The question is simple: for which strain along [11-20] under uniaxial stress does the uniaxial stress of HfCo6Si3Ge3 (P-6m2) come to 4.44 GPa, within a margin of 0.50 GPa? Calculations with PBEsol in GPAW supply the answer. The calculations can only be run at a fixed set of settings, however: -1.5, -0.75, +0.75 and +1.5 %.

The first run, at -1.5 %, gives -4.85 GPa. At this point the value is too low. It is well established that more stretching needs more tensile stress, so -0.75 % is the sensible next step. It gives -2.36 GPa. Drawing a straight line through the two most recent results puts the target near +1.30 %. We run at +1.5 %, the closest setting on offer, and get 4.39 GPa. The result is within the tolerance, so the search finishes after three runs.